**Picking one of the crystals that contain mercury by its formation energy**

Which of these 13 crystals that contain mercury has a formation energy of -0.34 eV/atom, within 0.02 eV/atom? To answer that, the candidates were calculated one at a time with PET-OMat-S in UPET.

Before starting, we already had the mean atomic mass for all candidates, given in the following table.

```
candidate,mean atomic mass (u)
ZnHg2Te3 (I2_12_12_1),141.6
CdHgS2 (R3m),94.3
MgHgSe2 (I-42d),95.7
ZnCd2HgSe2S2 (Pm),89.1
Cd3HgSe2S2 (Pmm2),95.0
HgPbSe2 (P-4m2),141.4
GaCuHg2Se4 (I-4),106.3
MgZnHgTe3 (P3m1),112.2
Hg3Pb2SeS4 (Imm2),122.3
Ca2MgHgI2N2 (Cmm2),73.4
Hg4Te2SeS (P4/mmm),146.1
Zn2CdHgTe4 (I-4),119.3
MgHg5S6 (P3m1),101.6
```

For crystals that contain mercury, earlier results suggest a trend: the mean atomic mass and the formation energy tend to rise together, so those with a higher mean atomic mass mostly have a higher formation energy. This guides which one to pick.

Starting with MgHgSe2, the calculated formation energy is -0.71 eV/atom. The result is below the target. I therefore moved to a crystal with a higher mean atomic mass, namely HgPbSe2 (141.4 u), which gives -0.28 eV/atom. The value is too high. Going to a lower mean atomic mass leads to Hg3Pb2SeS4 at 122.3 u, which gives -0.22 eV/atom. The result for Hg3Pb2SeS4 moved away from the target, against the rule of thumb, so the mean atomic mass is not all that counts. The search goes on. To lower the result, a candidate with a lower mean atomic mass is needed, and GaCuHg2Se4 (106.3 u) is calculated next, giving -0.33 eV/atom. That is close enough to -0.34 eV/atom, so the search stops with this crystal.